The question in this part is which of 10 crystals that contain niobium has a volume per atom of 11.1 Å³, within 0.5 Å³, where the volume per atom is calculated for one candidate at a time with PBE in VASP. The mean atomic mass of every candidate is already known and is listed in the table below.

| candidate | mean atomic mass (u) |
|---|---|
| Ti2NbC3 (P-6m2) | 37.45 |
| Nb3Sn (Pm-3n) | 99.36 |
| Y3Nb (Cu3Au type) | 89.91 |
| Nb3WC4 (P1) | 63.83 |
| Ta2NbO4 (Amm2) | 74.11 |
| Nb2MoN3 (P-62m) | 53.96 |
| NbSi2 (P6_222) | 49.69 |
| RbNbP2 (P-3m1) | 60.08 |
| Nb2WS2 (P-3m1) | 86.75 |
| LiNbBr2 (P4/mmm) | 64.91 |

For crystals that contain niobium, earlier results indicate that a higher mean atomic mass usually goes together with a larger volume per atom. This helped in deciding which candidate to try.

Starting with Nb3Sn, the volume per atom comes out as 18.8 Å³. The result is too high, which points to a lower mean atomic mass. The next candidate is therefore Ta2NbO4, with a mean atomic mass of 74.11 u, and it gives 16.0 Å³. The value is above the target, so the search moves to a candidate with a lower mean atomic mass. This is Nb2MoN3, whose mean atomic mass is 53.96 u, and it gives 10.7 Å³. This is close enough to the target of 11.1 Å³, so this crystal is the one that was sought, found after three runs.